Finding the strain along [1-100] under uniaxial stress that gives WS2 (P6_3/mmc) a chosen minimum direct gap

What strain along [1-100] under uniaxial stress brings the minimum direct gap of WS2 (P6_3/mmc) to 1.66 eV? We accept anything within 0.01 eV and find it with LDA calculations in Elk. These calculations use structures that were relaxed with a different method, PBE+D3(BJ). The settings we can run are 0, +1.5, +3 and +4.5 %, and those are the only ones available to us.

Starting at 0 %, we get 1.81 eV. Since the first run sat at one end of the range and its value was already too high, there is only one direction left to go. So we move to +3 %, which gives 1.66 eV. Close enough, so no further runs are needed.